## Worked problem: a target elastic constant C11 among crystals that contain yttrium

Question: which of the 11 crystals that contain yttrium reaches an elastic constant C11 of 180.9 GPa, within 10.0 GPa? It is answered by calculating one candidate at a time with MACE-MPA-0 in MACE 0.3.16.

For each candidate, earlier calculations provide the volume per atom:

```json
[
  {"candidate": "YGa3", "structure": "Cu3Au type", "volume per atom (Å³)": 19.65},
  {"candidate": "Y2Ga3N5", "structure": "R-3m", "volume per atom (Å³)": 11.69},
  {"candidate": "YTlO3", "structure": "R32", "volume per atom (Å³)": 15.02},
  {"candidate": "Y4InN5", "structure": "R-3m", "volume per atom (Å³)": 14.47},
  {"candidate": "YNiBi", "structure": "half-Heusler", "volume per atom (Å³)": 22.91},
  {"candidate": "Y2PTe2Se", "structure": "P-3m1", "volume per atom (Å³)": 25.76},
  {"candidate": "Y3In2N5", "structure": "R-3m", "volume per atom (Å³)": 14.07},
  {"candidate": "Y4AlN5", "structure": "R-3m", "volume per atom (Å³)": 13.50},
  {"candidate": "Y2MnNiO6", "structure": "P-6m2", "volume per atom (Å³)": 12.91},
  {"candidate": "Y3ScB8", "structure": "P6/mmm", "volume per atom (Å³)": 11.45},
  {"candidate": "YSc5N6", "structure": "P-3m1", "volume per atom (Å³)": 12.07}
]
```

Guide for the choice: in earlier results for crystals that contain yttrium, the elastic constant C11 is mostly lower where the volume per atom is larger.

The search begins with YSc5N6, which gives 386.3 GPa.

The result lies above the target, so YNiBi, whose volume per atom is larger at 22.91 Å³, is tried. It gives 175.7 GPa.

Match found. The search is complete after two runs.